Question: what biaxial strain in the (111) plane gives CdTe (rock salt) a mean nearest-neighbour distance of 3.0283 Å, within 0.0020 Å? The runs below use PET-MAD-S 1.6 as implemented in UPET. The settings I can compute are limited to -1.5, -0.75, 0, +0.75 and +1.5 %.

The first run, at 0 %, gives 3.0448 Å. Result so far: too high. It is known that stretching a crystal usually moves its atoms apart, which points to -1.5 %. That run gives 3.0274 Å. This result lies within the tolerance of the target, and I stop after two runs.